The goal is a volume per atom of 11.39 Å³ for Hf5TiC2N4 (C2/m), within 0.01 Å³. We change the biaxial strain in the (001) plane and calculate the volume per atom with PBEsol, using VASP 6.6.1. The available settings are 0, +0.5, +1 and +1.5 %. No other values can be used.

At +1.5 %, the first run gives 11.56 Å³. The value so far is too high. Since stretching a crystal usually gives it more volume, we move to +0.5 %. It gives 11.39 Å³. This is within the tolerance, so the search ends.